### The surface energy of films with (110) faces and a search for a target value

Which of 11 films with (110) faces has a surface energy of 1.82 J/m², within 0.06 J/m²? We calculate the surface energy with r2SCAN in VASP 6.6.1, one candidate at a time.

Here is the mean nearest-neighbour distance of each candidate, as found in earlier calculations.

```
candidate	crystal structure	film	mean nearest-neighbour distance (Å)
LiPd2Sn(110)	Heusler	8.9 Å	2.650
InCuTe2(110)	I-42d	4.5 Å	2.585
ZnO(110)	rock salt	7.6 Å	2.061
AlInP2(110)	I-42d	6.0 Å	2.378
NbN(110)	I4_1md	6.1 Å	2.129
Cr2In(110)	I4/mmm	8.5 Å	2.335
LiInO2(110)	I4_1/amd	4.6 Å	2.024
CuSi2N3(110)	Cmc2_1	9.5 Å	1.731
SnSe(110)	rock salt	10.5 Å	2.876
CaBrCl(110)	P2/m	3.5 Å	2.724
Cu2AgPt(110)	Pmm2	6.6 Å	2.590
```

Earlier results for films with (110) faces show that those with a larger mean nearest-neighbour distance mostly have a lower surface energy. We use this to guide the choice.

1. The first candidate is LiPd2Sn(110). Its surface energy comes out as 0.96 J/m².
2. We are below the target. So we look for a smaller mean nearest-neighbour distance. Cr2In(110), at 2.335 Å, gives 1.44 J/m².
3. Draw a straight line through the last two results. It reaches the target near a mean nearest-neighbour distance of 2.086 Å. The closest remaining candidate is ZnO(110) (2.061 Å), and it gives 1.81 J/m².

This is the crystal we were looking for.